Calculations with PBE+D3(BJ) in VASP are made one candidate at a time, to find which of 8 crystals of space group Pnma has an electronic permittivity of 3.02, within 0.20.

The table below lists the minimum direct gap of each candidate, taken from earlier calculations.

| candidate | minimum direct gap (eV) |
|---|---|
| HgO | 1.479 |
| BiSBr | 1.982 |
| SbSBr | 1.802 |
| BaI2 | 3.288 |
| AlHO2 | 5.879 |
| BiSCl | 1.895 |
| BiSI | 1.777 |
| BaCl2 | 5.050 |

A useful pattern holds for crystals of space group Pnma in earlier results: a larger minimum direct gap mostly comes with a lower electronic permittivity. Starting with BiSCl, the calculation gives 7.60. Too high, then. Next is BaCl2, whose minimum direct gap of 5.050 eV is larger, and it yields 3.27. Since the value is above the target, AlHO2 follows, its minimum direct gap of 5.879 eV being larger. It returns 3.09. This crystal fits, and the search ends here.